Which of 16 crystals that contain lanthanum has a formation energy of −0.775 eV/atom, within 0.100 eV/atom? The formation energy is calculated with PBEsol in Quantum ESPRESSO, one candidate at a time. Table: volume per atom of each candidate, from earlier calculations.

| candidate | volume per atom (Å³) |
|---|---|
| La3Pt2 (R-3) | 26.700 |
| RbLaHf2O6 (P4/mmm) | 13.699 |
| LaNiPtSi2 (I4mm) | 17.038 |
| NaLaTi2O6 (P4/mmm) | 11.555 |
| RbLaTiNbO6 (F-43m) | 12.466 |
| La4Zr2HfO12 (R-3) | 13.475 |
| LaCo2Si (R-3m) | 16.731 |
| La2HC (R-3m) | 18.952 |
| LaNi2P2 (I4/mmm) | 14.932 |
| La4HN3F2 (Pm) | 16.906 |
| LaAl3Pd2 (P6/mmm) | 18.201 |
| LaScO3 (cubic perovskite) | 12.987 |
| La2ScAlO6 (R-3) | 11.848 |
| LaIn3Si2 (P6/mmm) | 23.454 |
| LaC2 (I4/mmm) | 16.472 |
| LiLaTiNbO6 (F-43m) | 11.961 |

Among crystals that contain lanthanum, a larger volume per atom has mostly gone with a higher formation energy in earlier results, and the search uses this. First run: RbLaHf2O6, giving −3.338 eV/atom. The value falls short of the target, so the next candidate has a larger volume per atom. LaIn3Si2, at 23.454 Å³, gives −0.010 eV/atom. Since that is too high, La2HC, with a smaller volume per atom of 18.952 Å³, is next. Result: −0.326 eV/atom. Too high, so next comes a crystal with a smaller volume per atom: LaNiPtSi2, at 17.038 Å³. It gives −0.907 eV/atom. Too low, so next comes a crystal with a larger volume per atom: LaAl3Pd2, at 18.201 Å³. It gives −0.843 eV/atom. It meets the target −0.775 eV/atom, and the search ends with this crystal.